We search for the share of Te replaced by S that brings the lattice parameter a of CdTe (zinc blende) to 5.8498 Å ± 0.0300 Å, using LDA in GPAW. The accessible settings are limited to 0, 25, 50, 75 and 100 %.

At 100 %, the first calculation yields 5.7500 Å.
Since the first run, at the extreme setting, came out too low, the search can only move in one direction. 75 % comes next and gives 5.9099 Å.
Neither 75 % nor 100 % gives a result within the tolerance, although the target of 5.8498 Å lies between them and no setting exists in between. The best is 75 %, with 5.9099 Å. A straight line through both results meets the target at roughly 84 %.